Which of 8 crystals of 5 elements has a band gap of 0.26 eV, within 0.05 eV? To answer this, candidates are calculated one after another with PBEsol in GPAW. The table below lists the mean nearest-neighbour distance of every candidate, taken from earlier calculations.

```
candidate            mean nearest-neighbour distance (Å)
Sc2TaVAl2As2 (Pm)                                  2.584
Mg2Cd6Te3Se4S (Cm)                                 2.606
MgCd3Te2SeS (Pmm2)                                 2.619
CsRbInCuCl6 (F-43m)                                2.697
Li2Ga4CuAgS8 (Amm2)                                2.321
MgCdSi2As2P2 (C2)                                  2.359
Na6S2ClO8F (Fm-3m)                                 1.858
Al2GaInSbAs5 (Cm)                                  2.499
```

Earlier results for crystals of 5 elements show that those with a larger mean nearest-neighbour distance mostly have a smaller band gap. This was used to guide the choice of the next candidate.

Starting with Li2Ga4CuAgS8, the calculated band gap is 1.16 eV. The result is above the target, so we choose a crystal with a larger mean nearest-neighbour distance, namely Al2GaInSbAs5 (2.499 Å). It gives 0.26 eV. This is within the tolerance, and the search ended after two runs with this crystal.